# Adjustment of pressure to reach the required lattice parameter a of HgF2 (fluorite)

Calculations with PBEsol in VASP 6.6.1 were run to find the pressure that brought the lattice parameter a of HgF2 (fluorite) to 5.453 Å within 0.005 Å. Runs were restricted to 0, 1.5, 3 and 6 GPa.

A first calculation at 0 GPa returned 5.548 Å.
The last result was too high. The next setting, 3 GPa, was chosen on the side indicated by the fact that pressure usually shortens the lattice parameters. It gave 5.498 Å.
By linear estimate from the two latest runs, the target lay near 5.7 GPa. The next run used 6 GPa and gave 5.454 Å.
That value lay within the tolerance, and the search was closed.